The goal is an ionisation energy of 5.85 eV, to within 0.05 eV, among 12 films that contain chlorine. Candidates are calculated one after another with PBE in GPAW.

The band gap of each candidate is known from earlier calculations:

<table>
<tr><th>candidate</th><th>crystal structure</th><th>film</th><th>band gap (eV)</th></tr>
<tr><td>SrClF(100)</td><td>P4/nmm</td><td>8.3 Å</td><td>5.1</td></tr>
<tr><td>AlCuNCl(11-20)</td><td>P3m1</td><td>6.5 Å</td><td>1.5</td></tr>
<tr><td>AgCl(001)</td><td>rock salt</td><td>5.6 Å</td><td>1.4</td></tr>
<tr><td>K3Ag2Cl5(110)</td><td>–</td><td>11 Å, Ag at the surface</td><td>2.3</td></tr>
<tr><td>K3BrCl2(11-20)</td><td>P-6m2</td><td>4.5 Å</td><td>4.6</td></tr>
<tr><td>CsKPtBr3Cl3(11-20)</td><td>R3m</td><td>3.7 Å</td><td>2.0</td></tr>
<tr><td>Cs2SnCl6(100)</td><td>Fm-3m</td><td>15.2 Å</td><td>2.6</td></tr>
<tr><td>CsMgCl3(11-20)</td><td>P6_3/mmc</td><td>14.9 Å</td><td>4.7</td></tr>
<tr><td>CsGeBr2Cl(010)</td><td>Cm</td><td>16.0 Å</td><td>2.3</td></tr>
<tr><td>Na3Ag2Cl5(100)</td><td>C2/m</td><td>5.7 Å</td><td>2.3</td></tr>
<tr><td>BaSrCl4(110)</td><td>–</td><td>10 Å, Sr at the surface</td><td>4.6</td></tr>
<tr><td>BiSeCl(010)</td><td>Pnma</td><td>4.2 Å</td><td>2.3</td></tr>
</table>

Earlier results for films that contain chlorine show that those with a larger band gap mostly have a higher ionisation energy. This guides the choice of candidates. The calculation for Na3Ag2Cl5(100), the first candidate, yields 6.17 eV. Above the target. Next is AgCl(001), whose band gap is smaller at 1.4 eV, with a result of 5.82 eV. This crystal is the one sought, and the search ends here.